Which strain along a shortest lattice vector under uniaxial stress brings the band gap of VReS4 (single layer) to 1.061 eV? We accept anything within 0.020 eV. To find out, we run r2SCAN in VASP. The catch is that runs exist for 0, +1.5, +3 and +4.5 % and for nothing in between.

The first run is at +3 %. It gives 0.929 eV. Too low. With only one point, the direction is unclear. A second run at 0 % gives 1.169 eV. The last two runs define a straight line. That line reaches the target around +1.4 %. So we go to +1.5 %, which gives 1.051 eV. This meets the target 1.061 eV within the tolerance. No more runs are needed.

Here are all the runs from above, in the order they were made.

```
strain (%)  band gap (eV)
3                   0.929
0                   1.169
1.5                 1.051
```